Among 9 crystals of space group P6/mmm that contain boron, the one with a density of 11.447 g/cm³, within 0.400 g/cm³, is sought. Candidates are calculated one after another with PBE, using CP2K. The table below lists each candidate together with its mean atomic mass, which is already known.

| candidate | mean atomic mass (u) |
|---|---|
| NbB2 | 38.2 |
| LuB2 | 65.5 |
| YB2 | 36.8 |
| MgB2 | 15.3 |
| HfB2 | 66.7 |
| NaPt3B | 123.8 |
| MoB2 | 39.2 |
| ScB2 | 22.2 |
| WB2 | 68.5 |

Previous results for crystals of space group P6/mmm that contain boron show mean atomic mass and density rising together in most cases, those with a higher mean atomic mass having a higher density. This was used to direct the search. Starting with MgB2, the calculated value is 2.594 g/cm³. To raise the result, a candidate with a higher mean atomic mass is selected: WB2 (68.5 u), giving 12.946 g/cm³. From the last two results, a linear estimate gives a mean atomic mass of roughly 60.8 u. The nearest remaining candidate, LuB2, has 65.5 u and gives 9.734 g/cm³. This result is too low, so a crystal with a higher mean atomic mass is taken next: HfB2, with 66.7 u. It gives 11.189 g/cm³. As the result lies within the tolerance, the search ended with this crystal.